The aim is to find the share of Ta replaced by Lu at which Ta2O5 (Pmmn) has a lattice parameter a of 3.8717 Å to within 0.0040 Å, using PBEsol in the unnamed plane-wave code. Calculations can only be run at the following settings: 0, 6.25, 12.5 and 25 %.

Starting at 0 %, we obtain 3.8384 Å. Starting from an extreme setting gave a value below the target. That leaves only the settings on one side, and 12.5 % comes next, at 3.8720 Å. That meets the tolerance, and the search finishes after two runs.